# Screening crystals of space group I-4 by refractive index at 589 nm

Among 9 crystals of space group I-4, I want one whose refractive index at 589 nm is 3.463, within 0.070. I run r2SCAN in VASP 6.6.1, one candidate after another.

The minimum direct gap of every candidate is already known from earlier calculations. I list them here.

```
candidate    minimum direct gap (eV)
AlGaAg2Se4                     1.278
ZnCuAgSiSe4                    0.715
SiGeO4                         5.497
TiGeO4                         4.954
Mg2SiSnAs4                     1.552
Li2AlGaSe4                     3.155
Zn4SiGeO8                      3.043
AlGaCu2Se4                     0.989
MgCuAgSiSe4                    1.141
```

I rely on a trend seen in earlier results for crystals of space group I-4: a larger minimum direct gap usually means a lower refractive index at 589 nm. I start with Li2AlGaSe4. Its refractive index at 589 nm comes out at 2.441. Too low a result was obtained, and the next candidate, AlGaCu2Se4, was picked for its smaller minimum direct gap of 0.989 eV. Its result is 3.472. This crystal fits, which ends the search.